The question addressed by these PBEsol calculations in VASP 6.6.1 is at which biaxial strain in the (0001) plane the density of La2Ru6SiGe3 (P-6m2) equals 9.61 g/cm³, within a tolerance of 0.02 g/cm³. Only the settings -3.6, -2.4, -1.2 and 0 % were available for the runs.

At 0 %, the first calculation gives a value of 9.23 g/cm³. At this point the result is too low. It is known that stretching a crystal usually lowers its density. This points the search toward -1.2 %, where the value is 9.36 g/cm³. From the last two runs, a linear estimate puts the target at about -3.5 %. The closest setting available is -3.6 %, and there the result is 9.61 g/cm³. The result lies within the tolerance, and the search is complete after three runs.

The table below lists all runs described above, in the order in which they were made.

\begin{tabular}{lr}
\hline
strain (\%) & density (g/cm³) \\
\hline
0 & 9.23 \\
-1.2 & 9.36 \\
-3.6 & 9.61 \\
\hline
\end{tabular}